Finding a target band gap among crystals of space group R3

We search 9 crystals of space group R3 for a band gap of 0.5 eV, within 0.1 eV. Each candidate is calculated in turn with PBE+D3 in GPAW 26.7.0. The crystal structures had been relaxed with PBEsol before these calculations.

We already know the mean atomic mass of every candidate. The values are listed here.

| candidate | mean atomic mass (u) |
|---|---|
| MgZn4CdO6 | 41.19 |
| Al2GaInS6 | 43.09 |
| Mg5CdO6 | 27.49 |
| MgZn5O6 | 37.27 |
| AlGa2InO6 | 37.72 |
| Al2GaInO6 | 33.45 |
| Zn5CdO6 | 44.61 |
| Al2GaInSe6 | 71.23 |
| MgZnGeSnO6 | 37.70 |

Earlier results for crystals of space group R3 show that those with a higher mean atomic mass mostly have a smaller band gap. This guides the choice of candidate. Mg5CdO6 is calculated first. It gives 2.4 eV. The value exceeds the target. A higher mean atomic mass is called for. Al2GaInS6 has 43.09 u and gives 1.6 eV. Too high. The next candidate should have a higher mean atomic mass. Zn5CdO6, at 44.61 u, gives 0.5 eV. This meets the target of 0.5 eV, so the search ends here.